Screening crystals that contain lithium by minimum direct gap

To find which of 12 crystals that contain lithium comes within 0.300 eV of a minimum direct gap of 5.361 eV, I ran GLLB-SC in GPAW 26.7.0 for one candidate at a time. Structure relaxation was done earlier, with PBEsol.

Each candidate's mean atomic mass is known beforehand and listed here.

```
candidate	structure	mean atomic mass (u)
Li2SiO3	Cmc2_1	15
Li2TaNbO6	R-3	38
LiZr2BiSe6	Pmm2	87
NaLi2H3	P-3m1	7
Li3P	P6_3/mmc	13
LiI	zinc blende	67
LiGaO2	R-3m	27
LiInPI	R3m	70
LiAgTe	half-Heusler	81
Li2NbAsO6	R3	28
LiCl	wurtzite	21
Li4ZrO4	Cmcm	20
```

In earlier results for crystals that contain lithium, the minimum direct gap was mostly smaller where the mean atomic mass was higher. I took this as the guide for the search. I started with LiAgTe. Its minimum direct gap comes out as 1.573 eV. That is too low, so the next candidate has a lower mean atomic mass: Li2TaNbO6, at 38 u. It gives 5.441 eV. This crystal is the one being sought, so the search ends after two runs.